# Determination of the pressure at which BaTiO3 (Amm2) attains a specified minimum direct gap

Calculations with PBE in VASP 6.6.1 are used to establish the pressure that gives BaTiO3 (Amm2) a minimum direct gap of 2.65 eV, to within 0.03 eV. Runs are limited to the following settings: 0, 3, 6 and 9 GPa.

The initial run is carried out at 0 GPa and gives 2.90 eV. The first run was made at an extreme of the available settings, and the value obtained was too high. Only the settings on one side therefore remain, and 3 GPa is taken next. It gives 2.64 eV. With this result inside the tolerance, the search is complete after two runs. Interpolating between the runs, a value of exactly 2.65 eV is expected at about 2.88 GPa.